# A search through crystals of three elements for a wanted value of density

Among 12 crystals of three elements, one with a density of 8.19 g/cm³, within 0.30 g/cm³, is to be found. Candidates are calculated one by one with r2SCAN in VASP. For each candidate, the mean atomic mass is known in advance. It is listed here.

```json
[
  {"candidate": "HfSF2 (P4/mmm)", "mean atomic mass (u)": 62.1},
  {"candidate": "Sc3AlN4 (P2/m)", "mean atomic mass (u)": 27.2},
  {"candidate": "SrCuO2 (P4/mmm)", "mean atomic mass (u)": 45.8},
  {"candidate": "Ga3InN4 (I-42m)", "mean atomic mass (u)": 47.5},
  {"candidate": "TaCo6W (P-6m2)", "mean atomic mass (u)": 89.8},
  {"candidate": "MnAuSb (half-Heusler)", "mean atomic mass (u)": 124.6},
  {"candidate": "Cu2AuSn (P4/mmm)", "mean atomic mass (u)": 110.7},
  {"candidate": "Zn2PbN2 (P2/m)", "mean atomic mass (u)": 73.2},
  {"candidate": "KTlCl2 (P-3m1)", "mean atomic mass (u)": 78.6},
  {"candidate": "GaCdB4 (Pmmm)", "mean atomic mass (u)": 37.6},
  {"candidate": "SnPbSe2 (P4/mmm)", "mean atomic mass (u)": 121.0},
  {"candidate": "LaScO3 (C2/m)", "mean atomic mass (u)": 46.4}
]
```

Earlier calculations on crystals of three elements show that the density mostly increases with the mean atomic mass. This rule, which we apply only to crystals of three elements, guides the choice. Starting with HfSF2, we find a density of 5.07 g/cm³. This is too low, so we turn to a crystal with a higher mean atomic mass: TaCo6W, with 89.8 u. It gives 13.04 g/cm³. The linear estimate from the last two results is a mean atomic mass of about 72.9 u. We take Zn2PbN2, whose mean atomic mass of 73.2 u is nearest, and obtain 8.16 g/cm³. Since this crystal meets the target, the search is finished after three runs.